## Tuning the density of Co2SiGe (Pmc2_1) through the strain along [100] under uniaxial stress

We search for the strain along [100] under uniaxial stress that gives Co2SiGe (Pmc2_1) a density of 7.295 g/cm³ within 0.004 g/cm³. The density is calculated with PBE in VASP. Only the settings -1.6, -0.8, 0, +0.8 and +1.6 % are available for calculation.

Starting at -1.6 %, the result is 7.338 g/cm³.

The last result was too high. The relevant physical fact is that stretching a crystal usually lowers its density. Accordingly, -0.8 % was chosen next. This run gave 7.316 g/cm³.

The last two runs, joined by a straight line, point to about -0.04 %. The closest available setting, 0 %, gives 7.295 g/cm³.

This is within the tolerance. The search is complete.

The following table gives every run described above, in the order of execution.

| strain (%) | density (g/cm³) |
|---|---|
| -1.6 | 7.338 |
| -0.8 | 7.316 |
| 0 | 7.295 |